Task: among 10 crystals of space group P1, locate one whose band gap lies within 0.100 eV of 1.048 eV. Each candidate gets its own PBEsol calculation in VASP 6.6.1.

For guidance we list the known mean atomic mass of each candidate:

| candidate | mean atomic mass (u) |
|---|---|
| Zr2Hf2TeSe3S4 | 86 |
| ZrHf2Sn3N8 | 65 |
| HfSi2Ge2SnN8 | 44 |
| Si6PbC | 48 |
| Li2AlGaTe2Se2 | 65 |
| Sc3Ga4InN8 | 40 |
| TiSiSnO6 | 32 |
| ZnCuAgSnSe4 | 84 |
| B3PC6N2 | 14 |
| SiGe2CN4O2 | 27 |

The choice follows a trend from earlier results: in crystals of space group P1, the mean atomic mass and band gap mostly move in opposite directions, so a higher mean atomic mass points to a smaller band gap. We begin the search at B3PC6N2, which yields 1.594 eV. Since the value is too high, we try SiGe2CN4O2, which has a higher mean atomic mass (27 u). Result: 3.626 eV. The value for SiGe2CN4O2 drifts away from the target. The mean atomic mass guides the search only in part, and we proceed. We need a lower value and turn to ZnCuAgSnSe4, with a higher mean atomic mass of 84 u. It returns 0.000 eV. Since the value is too low, we try ZrHf2Sn3N8, which has a lower mean atomic mass (65 u). Result: 1.095 eV. That matches 1.048 eV, and the search ends with this crystal after four runs.